**Which strain along [110] under uniaxial stress gives YN (rock salt) the wanted density**

The target is a density of 5.977 g/cm³ for YN (rock salt), with a tolerance of 0.006 g/cm³. The setting varied is strain along [110] under uniaxial stress. Each run is a PBEsol calculation in VASP. Only -1.6, -0.8, 0, +0.8 and +1.6 % can be used as settings.

The first run, at +0.8 %, gives 5.947 g/cm³. So far the result is too low. Since stretching a crystal usually lowers its density, the search moves to -0.8 %. The value there is 6.004 g/cm³. A linear estimate from the last two runs puts the target near -0.04 %. The run is made at 0 %, the closest available setting. The result is 5.976 g/cm³. This lies close enough to the target of 5.977 g/cm³. The search stops after three runs.